Of 11 crystals of space group P6_3/mmc, one is sought whose volume per atom comes to 17.90 Å³, within 0.40 Å³. Each candidate is calculated in turn with PET-OMAD-S in UPET 0.3.1. The mean atomic mass of each candidate is already known:

| candidate | mean atomic mass (u) |
|---|---|
| ZnWN2 | 69 |
| Nb2PC | 57 |
| ScOs2 | 142 |
| Zn2Bi | 113 |
| YOs2 | 156 |
| Nb2SnC | 79 |
| ScHfSi | 84 |
| Ba3ZrRu2O9 | 57 |
| SrAgP | 75 |
| Ta2PC | 101 |
| V2PC | 36 |

For crystals of space group P6_3/mmc, earlier results link a higher mean atomic mass to a larger volume per atom in most cases. The choice of the next candidate follows this trend.

1. First comes Ta2PC. Its volume per atom is 13.25 Å³.
2. The value is too low. With a higher mean atomic mass of 142 u, ScOs2 is next and gives 16.25 Å³.
3. To raise the result, a crystal with a higher mean atomic mass is taken: YOs2 (156 u). Its result is 17.52 Å³.

This is the crystal that was looked for, and the search stops here.